### Finding a wanted band gap among crystals that contain boron

We search 10 crystals that contain boron for a band gap of 1.8 eV, within 0.2 eV. Each candidate is calculated in turn with HSE06@PBE in GPAW 26.7.0. Relaxation of the structures was done earlier with PBE, not with the method used here. We already have the mean atomic mass for every candidate, as follows.

<table>
<tr><th>candidate</th><th>structure</th><th>mean atomic mass (u)</th></tr>
<tr><td>InBSbP</td><td>R3m</td><td>69.59</td></tr>
<tr><td>B6Sb</td><td>R-3m</td><td>26.66</td></tr>
<tr><td>GaInBP3</td><td>Cm</td><td>48.05</td></tr>
<tr><td>NaMgBO3</td><td>C2/c</td><td>17.68</td></tr>
<tr><td>KBH4</td><td>F-43m</td><td>8.99</td></tr>
<tr><td>Al3BP2N2</td><td>Pm</td><td>22.71</td></tr>
<tr><td>NaBS2</td><td>Pmc2_1</td><td>24.48</td></tr>
<tr><td>Mg3B2O6</td><td>Pnnm</td><td>17.32</td></tr>
<tr><td>YInB2N4</td><td>Cm</td><td>35.17</td></tr>
<tr><td>Ba3BAsO3</td><td>P6_3/mmc</td><td>68.21</td></tr>
</table>

Among crystals that contain boron, earlier results link a higher mean atomic mass to a smaller band gap in most cases. We use this to choose.

1. The first candidate is KBH4. Its band gap comes out at 7.5 eV.
2. The result exceeds the target. We move to GaInBP3, with a higher mean atomic mass of 48.05 u, and get 0.9 eV.
3. To bring the value up, a crystal with a lower mean atomic mass is chosen. This is YInB2N4 (35.17 u), which gives 1.9 eV.

This crystal is the one that was looked for.